# Setting the mean nearest-neighbour distance of TiS (NiAs type) by varying the strain along [0001] under uniaxial stress

We ask at which strain along [0001] under uniaxial stress the mean nearest-neighbour distance of TiS (NiAs type) reaches 2.4449 Å, within 0.0005 Å. We answer this with PET-OMAD-S calculations in UPET 0.3.1. Calculations are available only at -1, -0.5, 0, +0.5 and +1 %.

At +0.5 %, the first calculation yields 2.4506 Å. The result to date is too high. The next step follows from the fact that stretching a crystal usually moves its atoms apart. Setting 0 % gives 2.4475 Å.

A straight line through the last two runs reaches the target near -0.42 %. The nearest available setting is -0.5 %. It gives 2.4452 Å. With this result inside the tolerance, the search stops.